Using VASP with PBEsol, I searched for the share of Sb replaced by Bi at which the entropy at 298 K of LaSb (rock salt) comes to 43.04 J/(K·mol of atoms), within 0.20 J/(K·mol of atoms). Calculations were possible at 0, 25, 50, 75 and 100 %, and at no other settings.

Run 1 at 75 % comes out at 46.23 J/(K·mol of atoms).

Above target. To see which way to go, the next run is at 100 %, with 47.30 J/(K·mol of atoms).

A linear estimate gives about 0 %. The closest available setting is 0 %, with 43.08 J/(K·mol of atoms).

This one is inside the tolerance, and the search ends with three runs.